Screening crystals that contain selenium by effective hole mass

Among 13 crystals that contain selenium, one with an effective hole mass of 1.010 mₑ is sought, within 0.040 mₑ. The candidates are calculated one by one with PBE+D3(BJ) in SIESTA 5.4.2.

Earlier calculations give the band gap for every candidate. They are listed here.

```
candidate,structure,band gap (eV)
Sb2Se3,Pnma,0.80
Al3In3Se4S2,Cm,1.07
In2SeS,R3m,0.41
Mg2ZnHgTe3Se,Pm,0.56
Se5S,C2,0.53
Al4Te2SeS,P3m1,0.86
Al2GaInTeSe3,Cm,1.04
Mg2Zn3SnSe3S3,P31m,1.07
Ga2TeSe,P-3m1,0.37
Ga4TeSe3,Cm,0.53
BiSbSe2I2,P2_1/m,1.24
HgPbTeSe,P3m1,0.38
Sn3Se2S4,Cm,0.86
```

Earlier results for crystals that contain selenium show a trend. Those with a larger band gap mostly have a larger effective hole mass. This trend guides the choice of candidates.

The first candidate is HgPbTeSe. Its effective hole mass comes out as 0.559 mₑ. The result is below the target. The next candidate should have a larger band gap. That is Sb2Se3, at 0.80 eV, which gives 0.428 mₑ. This goes against the rule of thumb. Sb2Se3 moved the result away from the target. Factors other than the band gap play a part. Since that is too low, we choose Al3In3Se4S2, with a larger band gap of 1.07 eV, and obtain 0.355 mₑ. The result for Al3In3Se4S2 moved away from the target, against the rule of thumb. So the band gap is not all that counts. The search goes on. Since the result is below the target, we look for a larger band gap. BiSbSe2I2, at 1.24 eV, gives 1.036 mₑ. This matches the target of 1.010 mₑ within the tolerance. The search ends with this crystal.